The task is to find the pressure that gives CsF (rock salt) a minimum direct gap of 6.08 eV. The result may differ from the target by 0.01 eV. Each run uses r2SCAN in GPAW 26.7.0. Calculations are available only at 0, 1, 2, 3 and 4 GPa.

At 0 GPa, the first run gives 6.23 eV. With the starting setting at the edge of what is available and its result above the target, the search can only proceed in one direction. It moves to 2 GPa, where the calculation returns 6.13 eV.

A linear estimate from the last two runs puts the target near 3.0 GPa. The closest setting that can be used is 3 GPa. The run there gives 6.08 eV. The result falls inside the tolerance. The search is complete.